Calculations with r2SCAN in the unnamed plane-wave code were used to find the strain along [0001] under uniaxial stress at which the volume per atom of MoP (WC type) came to 14.51 Å³, to within 0.01 Å³. Runs were available for -0.8, 0, +0.8 and +1.6 %, and only for these.

The first run, at 0 %, gave 14.41 Å³. It is known that stretching a crystal usually gives it more volume. With the value too low, +1.6 % was chosen next and gave 14.51 Å³. Since this met the target within the tolerance, the search was complete after two runs.